### Pressure needed to reach a target minimum direct gap in HfSn3O8 (Pmmm)

For HfSn3O8 (Pmmm), the question is which pressure gives a minimum direct gap of 1.819 eV, within 0.010 eV. Calculations with r2SCAN, run in VASP 6.6.1, are used to answer it. Before these calculations, the structures had been relaxed with another method, PBEsol. For this question, results exist at 0, 1.5, 3, 4.5 and 6 GPa only.

The search starts at 0 GPa, and the value there is 1.571 eV. Run one used an extreme setting and fell short of the target. With only one direction left to try, 3 GPa came next and gave 1.697 eV.

The last two results, joined by a straight line, reach the target at about 5.9 GPa. Taking the nearest available setting, 6 GPa, gives 1.816 eV. This meets the target within the tolerance, and the search stops after three runs.